Which pressure brings the lattice parameter a of Y2Al8Co (P4/mmm) to 4.064 Å, within 0.009 Å? rSCAN calculations in VASP give the answer. The only available settings are 0, 5, 10 and 15 GPa.

First run at 5 GPa: 4.124 Å. Because pressure usually shortens the lattice parameters, a value that is too high points to 10 GPa as the next setting. It gives 4.068 Å. The target, 4.064 Å, is reached within tolerance, so the search ends here after two runs.